### Finding the pressure that gives AlRu (CsCl type) a chosen volume per atom

In this part I wanted to find out at which pressure the volume per atom of AlRu (CsCl type) reaches 13.42 Å³, within 0.02 Å³. To answer this I ran calculations with PET-OMat-S in UPET 0.3.1. Only 0, 2, 4 and 6 GPa could be used as settings in my runs.

I started at 0 GPa and got 13.57 Å³.

The value so far was too high. Since pressure lowers the volume per atom, I moved to 2 GPa, which gave 13.43 Å³. Since this lies within the tolerance, I took it as the final result and stopped.